At which share of Ge replaced by Si does the lattice parameter c of ZnGeAs2 (Ama2) reach 11.45 Å, within 0.01 Å? Calculations with SevenNet-l3i5 in SevenNet 0.13.0 answer this. Calculations are available only at 0, 25, 50, 75 and 100 %.

At 25 %, the first result is 11.40 Å. The value is too low. With only one run, the direction is unknown, so 0 % is tried next and gives 11.45 Å. This meets the target within the tolerance, and no further runs are needed.